**Finding a target c-axis product of resistivity and mean free path within crystals of space group P4/nmm**

The search covers 12 crystals of space group P4/nmm. Goal: a c-axis product of resistivity and mean free path of 27.4 ×10⁻¹⁶ Ω m², within 1.0 ×10⁻¹⁶ Ω m². Each candidate is run separately with r2SCAN in the unnamed plane-wave code. For each candidate, earlier calculations have already given the volume per atom:

```
candidate  volume per atom (Å³)
AgPt                       16.1
HfTiGe                     18.3
TaSiGe                     15.3
MgAu                       18.4
IrRu                       13.9
AlCu2                      13.3
NiIrGe                     13.2
BaMgGa                     30.6
ScTiSi                     18.1
ZrS                        18.0
TiTaCu                     15.5
TiAu                       16.8
```

The choice rests on earlier results for crystals of space group P4/nmm. There, the c-axis product of resistivity and mean free path is mostly larger where the volume per atom is larger. Starting with NiIrGe gives 8.9 ×10⁻¹⁶ Ω m². The last result is below the target, so the search moves to a larger volume per atom. IrRu, with 13.9 Å³, gives 4.9 ×10⁻¹⁶ Ω m². The rule of thumb fails for IrRu, whose result drifted from the target. More than volume per atom is at work. To bring the value up, the next candidate has a larger volume per atom: TiTaCu (15.5 Å³). It returns 19.3 ×10⁻¹⁶ Ω m². The last two points suggest, on a straight line, a volume per atom of about 16.4 Å³. With 16.1 Å³, AgPt is the closest remaining choice, giving 16.4 ×10⁻¹⁶ Ω m². Volume per atom pointed one way, but the result for AgPt went the other. The rule of thumb has limits. To bring the value up, the next candidate has a larger volume per atom: TiAu (16.8 Å³). It returns 27.0 ×10⁻¹⁶ Ω m². This is the crystal that was looked for.